**Search among films with (11-20) faces for a target electron affinity**

Among 12 films with (11-20) faces, I searched for one with an electron affinity within 0.090 eV of 4.224 eV, calculating the candidates one at a time with PBEsol in Quantum ESPRESSO.

Values of the band gap from earlier calculations are available for all candidates. They are listed here.

| candidate | crystal structure | film | band gap (eV) |
|---|---|---|---|
| Mg2Cd3Te5(11-20) | R3m | 9.2 Å | 1.79 |
| YZnPO(11-20) | R-3m | 7.7 Å | 1.41 |
| CsKZn2P2(11-20) | – | 8 Å, Cs at the surface | 1.25 |
| Zn2Cd2SeS3(11-20) | – | 8 Å, Se at the surface | 2.09 |
| GaInCu2O4(11-20) | P-3m1 | 7.8 Å | 0.29 |
| SrBi2O6(11-20) | P-31m | 8.4 Å | 0.73 |
| ZnCdO2(11-20) | P3m1 | 10.1 Å | 0.65 |
| Ga2In3As3P2(11-20) | R3m | 8.3 Å | 1.11 |
| AlSb(11-20) | wurtzite | 10.9 Å | 1.06 |
| ZnSiN2(11-20) | R-3m | 8.5 Å | 1.36 |
| Cd2HgTe2Se(11-20) | P3m1 | 9.0 Å | 1.02 |
| GaIn2P3(11-20) | P3m1 | 10.1 Å | 1.00 |

For films with (11-20) faces, earlier results indicate that a larger band gap mostly goes with a smaller value of electron affinity, and I chose the candidates with this in mind.

1. For the first candidate, CsKZn2P2(11-20), the electron affinity is 1.790 eV.
2. Too low, so I looked for a smaller band gap and took GaInCu2O4(11-20) (0.29 eV). The result is 4.324 eV.
3. The result lies above the target, so the next candidate was ZnCdO2(11-20), with a larger band gap of 0.65 eV. Its result is 5.130 eV.
4. Here the result for ZnCdO2(11-20) went against the rule of thumb, away from the target. Since the band gap does not settle it, the search continues. Since the result is too high, the next candidate has a larger band gap. I chose AlSb(11-20) (1.06 eV), which gives 3.956 eV.
5. A straight line through the last two results puts the target at a band gap of about 0.97 eV. Of the remaining candidates, GaIn2P3(11-20) comes closest (1.00 eV), and it gives 4.234 eV.

This is the crystal sought, with a value that matches 4.224 eV within the tolerance.